Search for a target density among crystals that contain silicon

Among 8 crystals that contain silicon, we seek one with a density of 6.005 g/cm³ within 0.100 g/cm³. The density is calculated for one candidate at a time with PBE in VASP. The mean atomic mass of each candidate, already known, is listed below.

```
candidate,structure,mean atomic mass (u)
Si4Ge3,R3,47
Si4Se3,P6/mmm,50
HfSi5,F-43m,53
SiGeS3,Amm2,39
NiSi3,I4/mmm,36
AlSi2,P-4m2,28
W7Si,P4/mmm,164
Mg5SiN2,I4/mmm,22
```

Among crystals that contain silicon, previous calculations indicate that a higher mean atomic mass generally accompanies a higher density, and the selection is made accordingly.

The initial candidate, AlSi2, returns a density of 2.681 g/cm³. This result is too low, so a crystal with a higher mean atomic mass is chosen next: HfSi5, with a mean atomic mass of 53 u. It gives 5.956 g/cm³. This crystal is therefore the one sought, and the search ends after two runs.